**Finding the pressure at which CoHSe2 (Cmcm) reaches the wanted density**

The question here is at which pressure the density of CoHSe2 (Cmcm) reaches 5.558 g/cm³, within 0.030 g/cm³. I answered it with PBEsol calculations in SIESTA 5.4.2. I should say that runs are possible at 0, 2.5, 5 and 10 GPa and at nothing in between.

The first run was at 5 GPa, with a result of 5.854 g/cm³. Up to now the value is too high. It is known that pressure raises the density. Following that, the search moves on to 2.5 GPa, where the result is 5.717 g/cm³. Going by a straight line through the last two points, the target should be reached near -0.4 GPa. The nearest available setting, 0 GPa, gave 5.570 g/cm³. This result is close enough to 5.558 g/cm³, so no further runs are needed. The search took three runs in total.